The aim was to find which of 14 crystals that contain gallium had a band gap of 1.753 eV, within 0.070 eV. The band gap was calculated for one candidate at a time with PW91 in VASP 6.6.1.

Earlier calculations had already given the mean nearest-neighbour distance for every candidate. These values are shown in the table.

```
candidate             mean nearest-neighbour distance (Å)
GaN (wurtzite)                                     1.9669
LiGa2Pt (Heusler)                                  2.6807
AgGaS2 (I-42d)                                     2.3775
GaInCdO4 (Imma)                                    2.0860
MgGa2O4 (spinel)                                   1.9991
GaInN2 (P-4m2)                                     2.0389
AlGa2InS6 (R3)                                     2.4201
Ga2InAsN2 (P3m1)                                   2.1242
AlGaIn2Se6 (P-6m2)                                 2.6051
SrLi3GaTe4 (P-43m)                                 2.8013
GaAgSeS (I2_12_12_1)                               2.4184
GaInP2 (P4/mmm)                                    2.6265
GaNi (CsCl type)                                   2.5285
AlGa2InAs4 (P-4m2)                                 2.5141
```

For crystals that contain gallium, earlier results indicated that the band gap was mostly smaller when the mean nearest-neighbour distance was larger. Candidates were picked on that basis.

Candidate 1, GaNi, gave a band gap of 0.000 eV. Too low. A smaller mean nearest-neighbour distance was sought, and GaN, at 1.9669 Å, gave 1.727 eV. The match was found here, after two runs.